# Which strain along [001] under uniaxial stress gives Sr2MgGe2O7 (P-42_1m) the wanted volume per atom

I looked for the strain along [001] under uniaxial stress that brings the volume per atom of Sr2MgGe2O7 (P-42_1m) to 14.922 Å³, within 0.006 Å³, using r2SCAN in VASP 6.6.1 and trying one setting after another. Runs are possible only at -0.5, 0, +0.5 and +1 %, so that is the set of settings to choose from.

I started at 0 % and got 14.852 Å³. The value so far was too low, and since stretching a crystal usually gives it more volume, the next setting had to lie on the side that corrects this. I chose +1 %, which gave 14.926 Å³. Since this lies within the tolerance, the search was complete after two runs.